Search among 12 crystals of space group C2 for an effective hole mass of 0.75 mₑ, within 0.09 mₑ. Each candidate is calculated separately with PBEsol, using VASP. Previous calculations provide the band gap of all candidates. They are collected in the following table.

| candidate | band gap (eV) |
|---|---|
| Zn4Si3SnP8 | 1.188 |
| Y3Sc3Ta2O14 | 3.462 |
| HfSnSe2S2 | 0.982 |
| CdGe2SnO7 | 1.832 |
| K2Hg3Si2S8 | 1.567 |
| Na3LiAl4O8 | 3.806 |
| MgZn5O6 | 0.999 |
| BPS2O2 | 2.626 |
| MgAl2Se2S2 | 2.829 |
| Ta3NbN4 | 0.466 |
| K2TaNbO6 | 3.786 |
| Cu5Au3O4 | 0.302 |

Earlier results for crystals of space group C2 show that those with a larger band gap mostly have a larger effective hole mass. This guides the choice of the next candidate. The search begins with Zn4Si3SnP8, which gives 0.32 mₑ. To raise the result, CdGe2SnO7 is taken next, with a larger band gap of 1.832 eV. It gives 2.44 mₑ. From the last two results, a straight line places the target near a band gap of 1.319 eV. Nearest among those left: K2Hg3Si2S8 (1.567 eV). Result: 0.77 mₑ. This crystal meets the target 0.75 mₑ within the tolerance, so it is the one sought. The search ends after three runs.